# The shear modulus of crystals that contain silicon and the search for a given value

I searched 13 crystals that contain silicon for a shear modulus of 116 GPa, allowing 4 GPa. The calculations were made with GFN1-xTB in tblite, one candidate after another. The table below lists the volume per atom of each candidate, as known from earlier calculations.

```
candidate   structure  volume per atom (Å³)
Si9Sn2C            P3                20.710
Si6Ge5Sn         P31m                23.625
SiGe2C5         I-42m                10.064
Si2GeSn          Fmm2                25.936
Si2Sn            P3m1                25.187
Si4GeSn          P3m1                23.863
SiGe3Sn2       Cmc2_1                26.140
Si6GeSnC8          Cm                11.606
Si4PbC5            Cm                12.200
Si3Ge3SnC        P3m1                20.764
NbSi3Ge3C         R3m                18.791
HfSi4GeN8          P1                11.278
Si8GeSnC10         P1                11.523
```

For crystals that contain silicon, earlier results indicate that the shear modulus is mostly lower where the volume per atom is larger. The choice of candidates followed this.

The first calculation, for SiGe3Sn2, gave 27 GPa. The result being too low, the next candidate was Si4PbC5, which has a smaller volume per atom (12.200 Å³). It gave 117 GPa. This is the crystal I was looking for, so the search ends here.